# Density among crystals that contain antimony

This search looks for a crystal among 9 crystals that contain antimony whose density comes to 3.6 g/cm³, to within 0.2 g/cm³. Each is calculated in turn with PBEsol in VASP. Known mean atomic mass for each candidate:

| candidate | mean atomic mass (u) |
|---|---|
| B8Sb3As4N (P3m1) | 47.8 |
| In2B2Sb3As (Pmm2) | 86.4 |
| AlGa3Sb3N (Pmm2) | 76.9 |
| ScSbO4 (I-4) | 38.5 |
| LaReBiSb (I4/mmm) | 164.0 |
| HoSb (rock salt) | 143.3 |
| Li3SbTe3S (R3m) | 69.7 |
| SnBiSbSe4 (R3m) | 109.3 |
| SrHfSb2 (R-3m) | 127.4 |

The choice follows a trend seen before in crystals that contain antimony. A higher mean atomic mass there mostly means a higher density. Run 1, SrHfSb2: 7.3 g/cm³. This is too high, so a crystal with a lower mean atomic mass comes next: Li3SbTe3S, whose mean atomic mass is 69.7 u. It gives 3.5 g/cm³. This crystal is the one the search was looking for.